Searching crystals of space group P-43m for a given reflectance at 589 nm

Among 12 crystals of space group P-43m, one is sought whose reflectance at 589 nm is 11 %, within 2 %. Each candidate is calculated in turn, using r2SCAN in VASP.

Below, the band gap of each candidate is given. All values stem from earlier calculations.

```
candidate,band gap (eV)
ScB3N4,3.3
Mg3Cd5Si4,0.0
Mg3ZnS4,3.6
Li8Al3GaRh4,0.0
Mg3ZnSe4,2.8
Sc3GaN4,2.4
Ca4H3F5,5.4
Li8AlGa3Rh4,0.0
MgCd7Si4,0.0
ScGa3N4,2.8
Mg7CdSi4,0.0
CaHF,4.2
```

The choice is guided by earlier results. For crystals of space group P-43m, those with a larger band gap mostly show a lower reflectance at 589 nm. The search begins with Mg3Cd5Si4, which gives 53 %. Since this is too high, ScB3N4 is chosen next. Its band gap, 3.3 eV, is larger. It gives 19 %. On a straight line through the last two points, the target lies at a band gap of about 4.1 eV. CaHF, with 4.2 eV, is nearest among those left. Its result is 7 %. A linear estimate from the last two results places the target near a band gap of 3.9 eV. The closest remaining candidate is Mg3ZnS4 (3.6 eV). It gives 14 %. No crystal met the target. The search rule and the computed values together suggest a band gap of 3.6 eV to 4.2 eV. Every untried candidate lies outside this range. In total, four runs were made. The closest result was 14 %, obtained for Mg3ZnS4.